This section searches for the biaxial strain in the (001) plane that brings the density of Rb4KNaAu2O2 (P4/mmm) to 4.77 g/cm³, to within 0.02 g/cm³, using PBEsol calculations in VASP. Runs are possible at -4.5, -3, -1.5 and 0 %, and not at any setting in between.

At 0 %, the first run yields 4.66 g/cm³.

Here the value is too low, and stretching a crystal usually lowers its density. This points to −3 % as the next setting, which yields 4.89 g/cm³.

Following a straight line through the last two runs, the target lies near −1.4 %. The next run uses −1.5 %, the nearest setting, and gives 4.77 g/cm³.

The result lies within the tolerance, and the search stops here.